The aim is to identify, among 11 crystals that contain antimony, a crystal whose Debye temperature is 206.63 K within 6.00 K. Candidates are calculated sequentially with SevenNet-0, using SevenNet 0.13.0.

The mean atomic mass of each candidate is already known and is listed below.

| candidate | mean atomic mass (u) |
|---|---|
| FeSb3 (Im-3) | 105.3 |
| GaSbO4 (P3_121) | 42.6 |
| Ga3InSb2As2 (Cmm2) | 89.7 |
| NaPd4Sb2 (R-3m) | 98.9 |
| Al6Sb2AsP3 (Pm) | 47.8 |
| Al3SbAs2 (I-4m2) | 58.8 |
| AlInSbAs (P3m1) | 84.6 |
| LiLuRhSb (F-43m) | 101.6 |
| ScBiSb2Te3Se3 (Pm) | 111.7 |
| InB3Sb2P2 (R3m) | 56.6 |
| AlGaTlSb3 (Imm2) | 111.1 |

Earlier results for crystals that contain antimony show that those with a higher mean atomic mass mostly have a lower Debye temperature. This guides the choice of candidates.

Starting with Al6Sb2AsP3, the calculated Debye temperature is 334.00 K. Since the value exceeds the target, the search moves to a higher mean atomic mass and takes NaPd4Sb2 (98.9 u). Its result is 154.86 K. The last two results, taken on a straight line, reach the target at a mean atomic mass of approximately 84.1 u. The candidate closest to this value is AlInSbAs (84.6 u), for which the result is 205.72 K. The result agrees with the target of 206.63 K within the tolerance, and this crystal is therefore the one that was sought.